# Setting the Grüneisen parameter of BeTe (zinc blende) by pressure

This memo tracks a search on BeTe (zinc blende). The pressure is varied until the Grüneisen parameter is 0.739 within 0.008. All runs use PBEsol in Quantum ESPRESSO 7.5. The calculations cover 0, 2, 4 and 6 GPa. No other settings are available.

Run 1 at 2 GPa gives 0.810. That is too high. One run does not show which way to go, so a second run is made at 4 GPa. It gives 0.761. Moving the right way, but not yet there. Next run: 6 GPa. It gives 0.722. The target 0.739 sits between the results for 4 GPa and 6 GPa. These settings are neighbours, and no setting lies between them. Neither result is within the tolerance. Best result: 0.722, from 6 GPa. Estimated crossing point on a straight line: about 5.1 GPa.